Here the task is to tune the strain along [100] under uniaxial stress until the uniaxial stress of CuAg (P4/mmm) is 1.78 GPa, within 0.20 GPa. The runs are done with r2SCAN in GPAW. In this exercise, calculations are limited to -2, -1, +1 and +2 %.

The calculation at +1 % comes out at 0.99 GPa. At this point the result is too low, and more stretching needs more tensile stress. The search therefore continues with +2 %, which yields 1.84 GPa. The result is within the tolerance, and the search is finished after two runs. By interpolation, the setting for exactly 1.78 GPa is about +1.93 %.